The thickness of a film with (0001) faces at which the minimum direct gap of SiO2 (P3_221) comes to 3.497 eV, within 0.010 eV, is sought. Calculations were performed with PBE+D3 in Quantum ESPRESSO 7.5. All calculations were performed on structures previously relaxed with PBE. No settings other than 7.4, 11, 14.7 and 18.4 Å were considered in the calculations.

The value obtained in the first run, at 14.7 Å, is 3.693 eV. This is too high, and the direction cannot be told from one run, so a second run is made at 18.4 Å, giving 3.722 eV. As the last step led away from the target, 11 Å is tried instead, on the other side, giving 3.642 eV. The last step went the right way but not far enough, so 7.4 Å, further on, is taken next. It gives 3.501 eV. This value lies within the tolerance, so the search was concluded after four runs.

The following table lists every run described above, in the order of execution.

\begin{tabular}{lr}
\hline
thickness (Å) & minimum direct gap (eV) \\
\hline
14.7 & 3.693 \\
18.4 & 3.722 \\
11 & 3.642 \\
7.4 & 3.501 \\
\hline
\end{tabular}